Search over pressure for a set density in TaC (rock salt)

Question: which pressure brings the density of TaC (rock salt) to 14.82 g/cm³, within 0.02 g/cm³? Method: PET-OMAD-S in UPET 0.3.1. The choice of setting is limited to 0, 2, 4, 6 and 8 GPa.

First run: 14.64 g/cm³ at 0 GPa. So far the result is too low. Since pressure raises the density, the search moves to 4 GPa. The value there is 14.83 g/cm³. That is within the allowed distance from 14.82 g/cm³. The search is complete. By interpolation, exactly 14.82 g/cm³ corresponds to about 3.79 GPa.